In this example we search for a value of the pressure. At that value, the band gap of Al2GaAs2P (P3m1) should be 1.23 eV, give or take 0.01 eV. We use PBE in FLEUR MaX-R8.1 for every run. The structures used here were not relaxed with the same method. They were relaxed beforehand with PBEsol. Keep in mind that only a few settings are available. They are 0, 1.5, 3, 4.5 and 6 GPa.

We begin at 6 GPa. The first run gives 1.19 eV. A result that is too low at the outermost setting leaves only one direction open. The subsequent run therefore used 3 GPa, for which the value was 1.26 eV. Draw a straight line through the last two runs. It reaches the target at about 4.3 GPa. The nearest available setting is 4.5 GPa, which gives 1.22 eV. That is what we wanted. The target of 1.23 eV is reached within the tolerance, and the search ends after three runs.

The table below lists every run described above, in the order in which it was made.

```
pressure (GPa)  band gap (eV)
6                        1.19
3                        1.26
4.5                      1.22
```